Finding the strain along [0001] under uniaxial stress that gives CuSn (NiAs type) a chosen maximum zone-centre phonon frequency without LO shift

To find the strain along [0001] under uniaxial stress for which the maximum zone-centre phonon frequency without LO shift of CuSn (NiAs type) is 250.5 cm⁻¹ (within 1.0 cm⁻¹), I ran a series of LDA calculations in SIESTA. Only -0.5, 0, +0.5 and +1 % can be used as settings.

Starting at +1 %, I obtain 234.0 cm⁻¹. The value from the first run, taken at an end of the range, was too low. The settings left to try all lie on the same side of it. Of these, 0 % is next, with a result of 250.7 cm⁻¹. This is within the tolerance of the target, so I stopped the search here.